### Searching films that contain zinc for a target work function

Here we go through 14 films that contain zinc, calculating the work function of one at a time with PBEsol in VASP 6.6.1, until one reaches 4.86 eV within 0.04 eV.

From earlier calculations, the candidates have the following mean nearest-neighbour distances.

| candidate | crystal structure | film | mean nearest-neighbour distance (Å) |
|---|---|---|---|
| ZnFeNi2(110) | Pmmm | 6.1 Å | 2.4244 |
| Zn2Be5Al3B5(110) | – | 9 Å, Zn at the surface | 2.0847 |
| MgZnCdO3(100) | P2_1/m | 16.4 Å | 2.1047 |
| YZnPt(110) | I4mm | 9.9 Å | 2.7134 |
| ZnSnN2(11-20) | P-6m2 | 3.6 Å | 2.0189 |
| ZnNi(110) | P4/mmm | 9.4 Å | 2.4513 |
| ZnNi2Cu(110) | Heusler | 8.0 Å | 2.4167 |
| ZnSiBiAs(11-20) | R3m | 6.2 Å | 2.4413 |
| TiZn3(111) | Cu3Au type | 11.1 Å | 2.6785 |
| MgZn3O4(010) | Amm2 | 3.9 Å | 1.9049 |
| Ti6Zn2HgSn3(110) | – | 7 Å, Zn at the surface | 2.7831 |
| LiZnPt6(111) | – | 9 Å, Li at the surface | 2.6869 |
| MnZn(110) | CsCl type | 4.2 Å | 2.5853 |
| GdZnSi(11-20) | P-6m2 | 6.1 Å | 2.5752 |

In earlier results for films that contain zinc, a larger mean nearest-neighbour distance usually came with a smaller work function. The search makes use of this.

First we calculate Zn2Be5Al3B5(110) and obtain 4.96 eV.

We need a lower value, so we choose MgZnCdO3(100) with its larger mean nearest-neighbour distance of 2.1047 Å. It gives 5.05 eV.

With MgZnCdO3(100), we moved away from the target, which the rule of thumb did not predict. The mean nearest-neighbour distance alone does not decide the outcome. The search continues. Since the value is too high, we move to ZnNi2Cu(110), which has a larger mean nearest-neighbour distance (2.4167 Å). The result is 4.88 eV.

The search ends here, since this crystal is the one sought.